Which biaxial strain in the (010) plane brings the volume per atom of ZnCd2Te3 (Cmc2_1) to 32.679 Å³? We accept results within 0.050 Å³. Each run is done with VASP at the PBEsol level. Only the settings -1, 0, +1 and +2 % are available for runs.

The first run, at 0 %, gives 32.002 Å³. The last result is too low. The relevant physics is that stretching a crystal usually gives it more volume. +2 % lies on the side this suggests. Its result is 32.687 Å³. That is within the tolerance of the target. The search ends here. An interpolation between runs places the exact value of 32.679 Å³ at about +1.98 %.